## Tuning the density of WTeSe (P-6m2) by biaxial strain in the (0001) plane

The aim is to find the biaxial strain in the (0001) plane at which the density of WTeSe (P-6m2) reaches 9.581 g/cm³, within 0.020 g/cm³. This is determined by calculations with PBE+D3(BJ) in GPAW 26.7.0. Runs are restricted to the settings 0, +1, +2 and +3 %.

A first calculation at 0 % gives a value of 9.894 g/cm³.

At this stage the result was too high. It is known that stretching a crystal usually lowers its density. Accordingly, the search moved to +2 %, where the calculated value was 9.587 g/cm³.

As this is within the tolerance of the target value, no further runs were made. The search required two runs.